Screening films with (11-20) faces for a wanted surface energy

Among 11 films with (11-20) faces, which one has a surface energy of 0.79 J/m², within 0.06 J/m²? We calculate the surface energy one candidate at a time with PET-OMat-S in UPET.

The earlier calculations give us the mean nearest-neighbour distance of every candidate, as the table shows:

<table>
<tr><th>candidate</th><th>crystal structure</th><th>film</th><th>mean nearest-neighbour distance (Å)</th></tr>
<tr><td>RhRu(11-20)</td><td>R-3m</td><td>5.3 Å</td><td>2.57</td></tr>
<tr><td>AgPd2Sn2(11-20)</td><td>P3m1</td><td>8.9 Å</td><td>2.72</td></tr>
<tr><td>Ti2SeS(11-20)</td><td>P-6m2</td><td>8.2 Å</td><td>2.43</td></tr>
<tr><td>AlWCN(11-20)</td><td>P3m1</td><td>4.7 Å</td><td>1.91</td></tr>
<tr><td>AlIn2P2N(11-20)</td><td>P3m1</td><td>3.8 Å</td><td>2.20</td></tr>
<tr><td>MnTe(11-20)</td><td>NiAs type</td><td>8.4 Å</td><td>2.76</td></tr>
<tr><td>Cs4PBr(11-20)</td><td>R-3m</td><td>12.5 Å</td><td>3.46</td></tr>
<tr><td>TiAlCu(11-20)</td><td>P3m1</td><td>4.2 Å</td><td>2.54</td></tr>
<tr><td>MgZnO2(11-20)</td><td>R-3m</td><td>4.6 Å</td><td>2.04</td></tr>
<tr><td>La2BiSb(11-20)</td><td>R-3m</td><td>9.2 Å</td><td>3.19</td></tr>
<tr><td>MgO(11-20)</td><td>wurtzite</td><td>9.9 Å</td><td>1.96</td></tr>
</table>

So, going by earlier results for films with (11-20) faces, a larger mean nearest-neighbour distance mostly means a lower surface energy, and that is how the candidate is chosen. The first candidate is MnTe(11-20), with a surface energy of 0.41 J/m². Since that is too low, TiAlCu(11-20), with a smaller mean nearest-neighbour distance of 2.54 Å, is next. Result: 1.46 J/m². A straight line through the last two results puts the target at a mean nearest-neighbour distance of about 2.68 Å. Among the candidates left, AgPd2Sn2(11-20) comes nearest with 2.72 Å, and it gives 0.76 J/m². That settles it: this crystal is the one we were looking for.